The aim of this part of the work was to locate the biaxial strain in the (0001) plane for which the in-plane stress of MgCO3 (R-3c) equals 2.1 GPa within a tolerance of 0.4 GPa. The calculations were carried out with PET-OMat-S in UPET 0.3.1. Since runs are possible only at -1.5, -0.75, +0.75 and +1.5 %, the answer is restricted to these values.

At -0.75 %, the initial run gives -2.3 GPa. It is known that more stretching needs more tensile stress. As the current result was too low, this pointed to +1.5 % as the next setting, and the run there gave 4.0 GPa. A straight line through the last two results reaches the target at about +0.82 %. The nearest available setting is +0.75 %, which gives 2.1 GPa. This is close enough to the target of 2.1 GPa to fall within the tolerance, which ended the search.